Finding the biaxial strain in the (001) plane that gives TiSiO4 (Cmmm) a set mean nearest-neighbour distance

The mean nearest-neighbour distance of TiSiO4 (Cmmm) depends on the biaxial strain in the (001) plane. We look for the setting that gives 1.847 Å, within 0.001 Å. Each run uses vdW-DF-cx in SIESTA. The runs exist for -1.5, -0.75, 0, +0.75 and +1.5 %, and for no other settings.

Run one uses 0 % and yields 1.836 Å.

Physics points the way here: stretching a crystal usually moves its atoms apart. With the value too low, we pick +1.5 %. The result is 1.847 Å. This is close enough. We end the search here.